For MoP (WC type), the biaxial strain in the (0001) plane is varied until the Fermi velocity comes to 6.86 ×10⁵ m/s, within 0.04 ×10⁵ m/s. The calculations use r2SCAN in Quantum ESPRESSO. All calculations start from structures previously relaxed with PBEsol. No settings other than -3, -2, -1 and 0 % can be run.

The first run, at −3 %, gives 7.29 ×10⁵ m/s. Because the first run sat at the edge of the range and its value was too high, the search can only move in one direction. −2 % is next and yields 7.10 ×10⁵ m/s. The last two results, joined by a straight line, reach the target at about −0.7 %. At −1 %, the nearest available setting, the result is 6.86 ×10⁵ m/s. That meets the target of 6.86 ×10⁵ m/s. Search complete.